# Na2Cu4S3 (C2/m): finding the biaxial strain in the (010) plane that gives the wanted strain normal to the plane

The task: find the biaxial strain in the (010) plane at which Na2Cu4S3 (C2/m) has a strain normal to the plane of 0.6 %, within 0.1 %. We use r2SCAN in the unnamed code for each run. Pick from -2.4, -1.2, +1.2 and +2.4 %. Those are the only settings we can run.

First run: at -2.4 %, we get 1.4 %.
The last value was too high. Since a crystal that is stretched in a plane usually gets thinner across it, the right move is toward -1.2 %. The result there is 0.7 %.
This is close enough to the target of 0.6 %, and we stop after two runs.